Here the goal is a lattice parameter c of 4.987 Å for ZrH (P4_2/mmc), to within 0.002 Å, by adjusting the share of Zr replaced by Hf. I did the calculations with PBEsol in SIESTA. Keep in mind that I can only compute at 0, 6.25, 12.5 and 25 %.

First I tried 12.5 %. That gives 4.976 Å. The value is below the target, and with a single point I can't tell the direction, so I tried 0 % next, which gives 4.996 Å.

From a linear estimate on the last two runs, the target should be at about 5.6 %. I went with 6.25 %, the nearest option, and it gives 4.987 Å. Since this is within the tolerance, I ended the search here.

Here are all the runs I just described, in the order I made them:

```
share replaced (%)  c (Å)
12.5                4.976
0                   4.996
6.25                4.987
```